**Finding the strain along [100] under uniaxial stress that gives GeC3O8 (C2) a chosen volume per atom**

The question here is at which strain along [100] under uniaxial stress the volume per atom of GeC3O8 (C2) reaches 8.921 Å³, to within 0.005 Å³. We answer it with CHGNet 0.3.0+D3(BJ) calculations in the chgnet package. Any answer must be taken from the settings that can actually be run, which are 0, +1, +2 and +3 %.

The search begins with a run at +3 %, giving 9.026 Å³. As stretching a crystal usually gives it more volume, and the result so far is too high, +2 % is tried next. It yields 8.988 Å³. From a straight line through the last two runs, the target should lie near +0.2 %. A run at 0 %, the nearest setting on offer, gives 8.919 Å³. This meets the target of 8.921 Å³ within the tolerance, so no further runs are needed.

Here is the full list of runs from this section, in the order they were run.

```
strain (%)  volume per atom (Å³)
3                          9.026
2                          8.988
0                          8.919
```